**A search over share of Ga replaced by In for a chosen formation energy of AlGa5N6 (P31m)**

The aim was to find the share of Ga replaced by In at which the formation energy of AlGa5N6 (P31m) reached -0.2453 eV/atom, within 0.0300 eV/atom. This was done with PET-OMAD-S calculations in UPET 0.3.1. Runs could be performed only at 0, 20, 60, 80 and 100 %.

At 20 %, the first run gave -0.6487 eV/atom.
The value lay below the target, but one run did not indicate the direction of change. A second run at 0 % gave -0.7578 eV/atom.
Drawing a straight line through the last two results placed the target near 94 %. The closest setting available was 100 %, and it gave -0.2477 eV/atom.
The result lay within the tolerance of the target, so the search for -0.2453 eV/atom was complete after three runs.

Each run described above appears in the table below, ordered by when it was made.

| share replaced (%) | formation energy (eV/atom) |
|---|---|
| 20 | -0.6487 |
| 0 | -0.7578 |
| 100 | -0.2477 |